At which share of Sc replaced by Ga does ScInN2 (R-3m) have a band gap of 2.542 eV, within 0.040 eV? The calculations below, done with LAK in VASP, answer this. Structure relaxation was done earlier, with PBEsol. Settings other than 0, 33.3, 66.7 and 100 % cannot be run.

Run one, at 66.7 %: 1.874 eV. That is too low, and one run does not show which way to go, so the second run is at 100 %. It gives 1.543 eV.

Since that step went the wrong way, the next setting is 33.3 %, on the other side, giving 2.440 eV. The last step went the right way but not far enough, so the next run is at 0 %, further on. It gives 2.536 eV. That is within the tolerance of the target, so the search ends here.